Which of 11 crystals that contain silicon has a density within 0.20 g/cm³ of 7.78 g/cm³? Candidates are calculated one by one with rev-vdW-DF2 in VASP 6.6.1.

Each candidate's mean atomic mass is known beforehand and is given in the table below.

| candidate | structure | mean atomic mass (u) |
|---|---|---|
| SiGeP2 | R3m | 40.7 |
| CrSiS3 | R-3 | 35.3 |
| WSiC2O8 | P3 | 30.3 |
| NbSi3C4 | P3m1 | 28.2 |
| Zr2Si3Sn2C3 | P3m1 | 54.0 |
| Si7GeC6 | R3m | 24.4 |
| SiPbP2 | P3m1 | 74.3 |
| Si4GeC3 | R3m | 27.6 |
| W3Si5Ge | Cm | 85.0 |
| Si3Sn2C5 | R3m | 38.2 |
| NiSiP2Se6 | C2 | 62.3 |

Among crystals that contain silicon, a higher mean atomic mass has mostly gone with a higher density in earlier results. The choice of candidates follows this trend.

The search starts with NiSiP2Se6, which gives 4.69 g/cm³.

The value falls short of the target, so the search moves to a higher mean atomic mass. W3Si5Ge, at 85.0 u, gives 10.15 g/cm³.

Fitting a straight line to the last two points gives a target mean atomic mass near 75.1 u. SiPbP2, with 74.3 u, is the nearest candidate left and gives 4.71 g/cm³.

Result of the search: no match. To meet the target of 7.78 g/cm³, the wanted crystal should have a mean atomic mass between 74.3 u and 85.0 u, judging from the computed values and the rule used to choose candidates. No untried candidate lies in this range. The best result was 10.15 g/cm³, for W3Si5Ge.